# Searching crystals that contain gallium for a chosen Fermi velocity

This search goes through 11 crystals that contain gallium, calculating one Fermi velocity at a time with PBEsol in Quantum ESPRESSO 7.5, until one comes within 0.3 ×10⁵ m/s of 11.2 ×10⁵ m/s. The structures used here come from an earlier relaxation with PBE, not with the method of the present calculations. Before the search begins, the mean atomic mass is known for every candidate. The table lists these values.

```
candidate             mean atomic mass (u)
GaSbN2 (P-4m2)                       54.87
GaCuAg (R3m)                         80.38
GaInSbN (P3m1)                       80.08
AlGa3 (I4/mmm)                       59.04
MnGa (P4/mmm)                        62.33
AlGaAsN (R3m)                        46.41
GaSb (I-4m2)                         95.74
Ga2Au (antifluorite)                112.14
Ga2CoAg (Amm2)                       76.56
Mn3Ga (Fm-3m)                        58.63
GaSb (Immm)                          95.74
```

For crystals that contain gallium, a higher mean atomic mass has mostly gone together with a higher Fermi velocity in earlier results, and this helps us decide which candidate to try.

First, we calculate Mn3Ga. The result is 1.4 ×10⁵ m/s. That is too low. Moving to a higher mean atomic mass, we take Ga2Au, whose mean atomic mass is 112.14 u. Its result is 11.3 ×10⁵ m/s. Since this is close enough to 11.2 ×10⁵ m/s, we have found the crystal and stop here after two runs.